**Locating the biaxial strain in the (001) plane at which Co2NiCu (Pmm2) reached the desired density**

In this section, the biaxial strain in the (001) plane was sought at which the density of Co2NiCu (Pmm2) reached 9.27 g/cm³ to within 0.02 g/cm³. The runs were made with r2SCAN in VASP 6.6.1. Calculations could be performed at -3.6, -2.4, -1.2 and 0 %, and at these settings alone.

The first run, at 0 %, gave 9.15 g/cm³. The value obtained so far was too low. Since stretching a crystal usually lowers its density, the next run used −2.4 %, which gave 9.40 g/cm³. The last two runs, joined by a straight line, pointed to about −1.2 %. The next run was therefore made at −1.2 %, the nearest setting available, and gave 9.28 g/cm³. It fell within the tolerance, so the search stopped at this point.